Calculations with PBE in VASP 6.6.1 were performed for one candidate at a time, in order to identify among 10 crystals that contain potassium one whose shear modulus is 15 GPa, within 1 GPa.

The following table gives the mean nearest-neighbour distance of the candidates, taken from earlier calculations.

```
candidate	mean nearest-neighbour distance (Å)
KSrBr3 (P4/mbm)	3.129
Rb2KCrF6 (Fm-3m)	2.247
KNa3Te2 (P-4m2)	3.258
KLi2AgF4 (I-4)	2.047
CsKF2 (P4/mmm)	2.912
KNiF3 (cubic perovskite)	2.208
KI (CsCl type)	3.762
K2ClF (P4/mmm)	3.009
KHgCl3 (cubic perovskite)	2.891
K2NiF6 (Fm-3m)	2.061
```

Earlier results for crystals that contain potassium show that those with a larger mean nearest-neighbour distance mostly have a lower shear modulus. This relation was used to guide the choice of candidates.

1. The calculation for KNiF3, taken first, gave 36 GPa.
2. The target having been exceeded, KI was chosen for its larger mean nearest-neighbour distance of 3.762 Å. Its calculation gave 5 GPa.
3. By a linear estimate from the two latest results, the target corresponds to a mean nearest-neighbour distance of about 3.261 Å. The closest remaining candidate, KNa3Te2 at 3.258 Å, yielded 7 GPa.
4. A crystal with a smaller mean nearest-neighbour distance was needed after this low value, and KHgCl3, at 2.891 Å, was calculated, giving 9 GPa.
5. This result is too low, so a candidate with a smaller mean nearest-neighbour distance was taken next: Rb2KCrF6, with a mean nearest-neighbour distance of 2.247 Å. It gave 16 GPa.

This crystal was therefore identified as the one sought, after five runs.